## Pressure as a handle on the mean nearest-neighbour distance of Na2YAuCl6 (Fm-3m)

For Na2YAuCl6 (Fm-3m), we want the pressure that gives a mean nearest-neighbour distance of 2.79 Å within 0.01 Å. Calculations with optB88-vdW in CP2K settle this. We can run the calculations at 0, 2, 4 and 6 GPa, and at no other settings.

The search begins with a run at 0 GPa, which gives 2.84 Å. Our value is too high. It is known that pressure usually brings the atoms closer together. Following that, we try 4 GPa and obtain 2.76 Å. A straight line through the last two runs reaches the target at about 2.5 GPa. The nearest available setting is 2 GPa, which gives 2.79 Å. This meets the target of 2.79 Å within the tolerance, so no further runs are needed. In total the search took three runs.

The runs described above are listed here in the sequence in which they were done.

```
pressure (GPa)  mean nearest-neighbour distance (Å)
0                                              2.84
4                                              2.76
2                                              2.79
```